Matching a wanted band gap across crystals that contain germanium

Which of 13 crystals that contain germanium has a band gap of 1.5 eV, within 0.1 eV? We calculate the band gap for one candidate at a time, with revPBE in GPAW. We take the structures as relaxed with r2SCAN.

We already know the mean atomic mass for each candidate:

\begin{tabular}{lrr}
\hline
candidate & structure & mean atomic mass (u) \\
\hline
MgCdGePbO6 & R3 & 51.25 \\
GeSn2C & P-4m2 & 80.52 \\
ZrHfTiGeO8 & Pm & 43.18 \\
ZrPt3Si2Ge2 & Pm & 109.74 \\
GeSn & zinc blende & 95.67 \\
SiGe3Pb2 & Cm & 110.06 \\
MoSiGe & Fdd2 & 65.55 \\
CaGaGeH & P3m1 & 45.86 \\
PdPtSiGe & Pmc2\_1 & 100.55 \\
Ti3GeO8 & Pmmm & 28.69 \\
Si7GeC8 & P3m1 & 22.83 \\
MgCdWGeO6 & R3 & 48.92 \\
WGeO4 & P2/c & 53.41 \\
\hline
\end{tabular}

For crystals that contain germanium, earlier results link the two properties: when the mean atomic mass is higher, the band gap is mostly smaller. We choose candidates with this in mind.

Si7GeC8 goes first. It gives 1.9 eV.

We need a lower value, so we move to a higher mean atomic mass. Ti3GeO8 has 28.69 u and gives 1.5 eV.

This crystal fits the target of 1.5 eV. We end the search here.